Search over biaxial strain in the (001) plane for a specified mean nearest-neighbour distance of PdPtSiGe (P2_1/m)

This memo sets out a search for the biaxial strain in the (001) plane giving PdPtSiGe (P2_1/m) a mean nearest-neighbour distance of 2.472 Å within 0.001 Å, using PET-OMat-S calculations in UPET 0.3.1. The settings that can be calculated are -1, -0.5, 0, +0.5 and +1 %. Values in between cannot be run.

The first run, at 0 %, gives 2.467 Å. Because stretching a crystal usually moves its atoms apart, a value that is too low points towards +0.5 %. That setting is run next and yields 2.469 Å. A straight line through the last two runs suggests +1.25 %. The nearest setting that can be used is +1 %, giving 2.471 Å. This is within tolerance of the target, so the search ends after three runs.